Hafnium-doped crystals that contain oxygen: selection by maximum gap near the Fermi level

Calculations with PBEsol in VASP are made for one candidate at a time to find which of 11 hafnium-doped crystals that contain oxygen has a maximum gap near the Fermi level of 2.4 eV to within 0.1 eV. Starting point: change in volume per atom per candidate, from earlier calculations.

```
candidate   crystal structure                                                             defect  change in volume (%)
TiWO5                  Pmc2_1                                         Hf-doped, cell of 28 atoms                   3.1
BaZrO3       cubic perovskite                                         Hf-doped, cell of 40 atoms                  −0.3
La3ScO6                    R3                                         Hf-doped, cell of 30 atoms                  −1.6
TaAlO4                   Cmmm                                         Hf-doped, cell of 24 atoms                   1.1
TiO2                 I4_1/amd  Hf-doped, −1% biaxial strain in the (001) plane, cell of 30 atoms                   1.9
ScBiO3                    R3c                                         Hf-doped, cell of 30 atoms                   0.6
KLaO2                    R-3m                                         Hf-doped, cell of 28 atoms                  −3.8
YAlO3                     R32                                         Hf-doped, cell of 40 atoms                  −1.0
GeO2                 P4_2/mnm                                         Hf-doped, cell of 24 atoms                   4.3
BaSr2Ti3O9              P-3m1                                         Hf-doped, cell of 30 atoms                   2.5
Ba2TiSnO6               Fm-3m                                         Hf-doped, cell of 40 atoms                   0.2
```

The choice of candidates follows a trend seen earlier for hafnium-doped crystals that contain oxygen. Where the change in volume per atom is larger, the maximum gap near the Fermi level is mostly smaller.

Hf-doped ScBiO3 is calculated first and gives 2.9 eV. Above target. The next candidate, Hf-doped BaSr2Ti3O9, has a larger change in volume per atom of 2.5 % and returns 1.9 eV. Fitting a straight line to the last two results gives a change in volume per atom near 1.6 %. Hf-doped TiO2, with 1.9 %, is closest among those left and returns 2.4 eV. That matches the target of 2.4 eV, so this crystal is the one sought. The search is complete after three runs.